The density of MgZn4CdO6 (P2/m) as a function of biaxial strain in the (001) plane

The aim is to find, by calculation with MACE-MPA-0 in MACE, the biaxial strain in the (001) plane for which the density of MgZn4CdO6 (P2/m) equals 6.34 g/cm³ within 0.01 g/cm³. Calculations are available at -1.6, -0.8, 0, +0.8 and +1.6 % and at no other settings.

The search opens with a run at 0 %, which gives 6.40 g/cm³.

The value so far is too high. Since stretching a crystal usually lowers its density, the next setting is +0.8 %, which gives 6.34 g/cm³. This lies within the tolerance of the target, and the search ends after two runs.